At what pressure does the lattice parameter c of AlN (wurtzite) come to 4.944 Å, within 0.004 Å? To answer this, we carried out PBEsol calculations with Quantum ESPRESSO. The setting can take only the values 0, 2, 4 and 8 GPa, and no other values were available for the calculations.

The search begins at 0 GPa, with a result of 4.982 Å.

At this point the value is too high. It is known that pressure usually shortens the lattice parameters. Following this, we chose 4 GPa, which gives 4.946 Å. The result falls within the tolerance, which completes the search after two runs.